## A target minimum direct gap among crystals of space group R-3m

Among 10 crystals of space group R-3m, which one reaches a minimum direct gap of 2.4 eV within 0.3 eV? The minimum direct gap is calculated for a single candidate at a time, using G0W0@PBE in ABINIT 10.8.3. We took the crystal structures as relaxed beforehand with PBEsol.

For every candidate we already know the mean atomic mass, given in the following table.

<table>
<tr><th>candidate</th><th>mean atomic mass (u)</th></tr>
<tr><td>Cu2O</td><td>47.70</td></tr>
<tr><td>Cu2S</td><td>53.05</td></tr>
<tr><td>ScAlN2</td><td>24.99</td></tr>
<tr><td>Cu3AgO2</td><td>55.08</td></tr>
<tr><td>RbClF2</td><td>39.73</td></tr>
<tr><td>NaClF2</td><td>24.11</td></tr>
<tr><td>Cu2Se</td><td>68.69</td></tr>
<tr><td>MgO2</td><td>18.77</td></tr>
<tr><td>CsICl2</td><td>82.68</td></tr>
<tr><td>ScGaN2</td><td>35.67</td></tr>
</table>

To choose the next candidate, we rely on a trend seen in earlier results for crystals of space group R-3m: a higher mean atomic mass mostly comes with a smaller minimum direct gap.

NaClF2 goes first, with a minimum direct gap of 7.2 eV.

The result is above the target, so we pick a crystal with a higher mean atomic mass. Cu2Se, at 68.69 u, gives 0.4 eV.

From the last two results, a straight line reaches the target at a mean atomic mass of about 55.58 u. We take Cu3AgO2 (55.08 u), the nearest remaining candidate, and get 1.5 eV.

A linear estimate from the last two results places the target near a mean atomic mass of 43.94 u. The closest remaining candidate is Cu2O, at 47.70 u, which gives 2.2 eV.

This crystal meets the target of 2.4 eV within the tolerance, which ends the search after four runs.